**Locating a crystal with a given Debye temperature among crystals that contain cadmium**

We have 11 crystals that contain cadmium and want one with a Debye temperature of 396.7 K, give or take 9.0 K. The Debye temperature is obtained from PBEsol calculations in VASP 6.6.1, for one candidate after another. As a guide, the following table lists the mean atomic mass of each candidate, which is known beforehand.

```
candidate           mean atomic mass (u)
AlInCdO4 (R3m)                        45
Mg2ZnCdS4 (Pm)                        44
Ca3CdF8 (Pm-3m)                       32
Sc2CdSe4 (I-4)                        74
CdPtS2 (P4/mmm)                       93
YCdPt (I4mm)                         132
Mg2ZnCdO4 (Pm)                        36
Mg2ZnCdTe4 (P3m1)                     92
Mg3Cd (Cu3Au type)                    46
BaCd2Sb2 (P-3m1)                     121
MgCd3Te2S2 (R3m)                      85
```

In earlier results for crystals that contain cadmium, candidates with a higher mean atomic mass have mostly had a lower Debye temperature, which points the search in a useful direction.

Our first choice is Mg2ZnCdS4. Its Debye temperature is 293.1 K. To bring the value up, we pick Ca3CdF8, whose mean atomic mass of 32 u is lower. This yields 437.6 K. A straight line through the last two results puts the target at a mean atomic mass of about 35 u. Of the candidates left, Mg2ZnCdO4 comes nearest (36 u), and it gives 392.7 K. This result is within the tolerance of the target value, so the search stops, having needed three runs.